### Finding the pressure that gives PtRu9 (P-6m2) a desired lattice parameter c

The aim here is to find the pressure at which PtRu9 (P-6m2) has a lattice parameter c of 21.333 Å to within 0.010 Å. We address this with r2SCAN in VASP. Runs are available at 0, 2.5, 5 and 10 GPa and at no other settings.

Beginning at 0 GPa, we find 21.522 Å. The value so far is too high. Since pressure usually shortens the lattice parameters, the next run moved to 2.5 GPa, which gave 21.471 Å. Following a straight line through the two most recent runs, we expect the target around 9.3 GPa. At 10 GPa, the nearest available setting, we obtain 21.327 Å. This is close enough to 21.333 Å to satisfy the tolerance, and the search stops at this point.